# Screening crystals of three elements for a crystal with a given bulk modulus

Using PET-MAD-S 1.6 in UPET 0.3.1, we calculate the bulk modulus of 14 crystals of three elements one by one until a value of 222 GPa, within 9 GPa, turns up.

For each candidate, the mean nearest-neighbour distance from earlier calculations is listed here.

\begin{tabular}{lrr}
\hline
candidate & structure & mean nearest-neighbour distance (Å) \\
\hline
Ti2NbN3 & C2/m & 2.1172 \\
BaZn2Si2 & Imm2 & 2.7296 \\
TaNb6P7 & P-6m2 & 2.5415 \\
ScIrSb & P-62m & 2.7430 \\
Sr4H3F5 & P-43m & 2.5059 \\
AlIn2Sb3 & P-3m1 & 2.9449 \\
KTlTe & Pnma & 3.2926 \\
BaSrMg2 & Cm & 3.4170 \\
W3MoSe12 & P4/mmm & 2.4395 \\
MgGeO3 & R-3 & 1.8957 \\
CsTlF2 & P4/mmm & 2.9036 \\
WMoO6 & P4/nmm & 1.8014 \\
Ta3NbC4 & C2/m & 2.2236 \\
RuWSi4 & C2/m & 2.5412 \\
\hline
\end{tabular}

Earlier results for crystals of three elements show that those with a larger mean nearest-neighbour distance mostly have a lower bulk modulus. We use this to guide the choice. Candidate one: KTlTe. Result: 9 GPa. Because the result is too low, Ti2NbN3 is calculated next. Its mean nearest-neighbour distance of 2.1172 Å is smaller, and it yields 259 GPa. Drawing a straight line through the two latest results gives a mean nearest-neighbour distance of about 2.2912 Å. We take Ta3NbC4, at 2.2236 Å the closest of those left, and get 248 GPa. Following a straight line through the last two points, we look for a mean nearest-neighbour distance near 2.4751 Å. That leads to Sr4H3F5 (2.5059 Å), with a result of 59 GPa. From the last two results, a linear estimate places the target at a mean nearest-neighbour distance of about 2.2624 Å. Among the candidates left, W3MoSe12 with 2.4395 Å is nearest. It gives 78 GPa. The search ends here without a match. Going by the results so far and the rule that guided the search, the crystal we want should have a mean nearest-neighbour distance between 2.2236 Å and 2.4395 Å, but none of the untried candidates falls in that range. The closest result came from Ta3NbC4, at 248 GPa.